Among 11 crystals that contain aluminium, we look for one with a longitudinal speed of sound of 4.16 km/s within 0.10 km/s, calculating the longitudinal speed of sound with PET-OMAD-S in UPET for one candidate at a time.

The mean atomic mass of each candidate is already known and appears in the following table.

| candidate | mean atomic mass (u) |
|---|---|
| Nb3Al2W3 (R32) | 110.53 |
| ScAl2GaN4 (R-3m) | 28.08 |
| Al2CuRu (P4/mmm) | 54.64 |
| Zr5Al2C3 (R-3m) | 54.61 |
| AlGaAsN (P222_1) | 46.41 |
| Al3InSb4 (P-43m) | 85.35 |
| AlGa5N6 (P3m1) | 38.30 |
| Al3Ga2BSb6 (P3m1) | 80.15 |
| TiNbAl12W2 (Pmmm) | 52.01 |
| SrAlSnH (P3m1) | 58.58 |
| Al3Ga2Sb4As (Cm) | 78.24 |

Earlier results establish a rule that holds for crystals that contain aluminium: as the mean atomic mass rises, the longitudinal speed of sound mostly falls. This rule steers the search. We calculate TiNbAl12W2 first and obtain 6.46 km/s. This is too high, so we turn to a crystal with a higher mean atomic mass: Al3InSb4, with 85.35 u, which gives 4.24 km/s. This crystal meets the target of 4.16 km/s, and the search stops.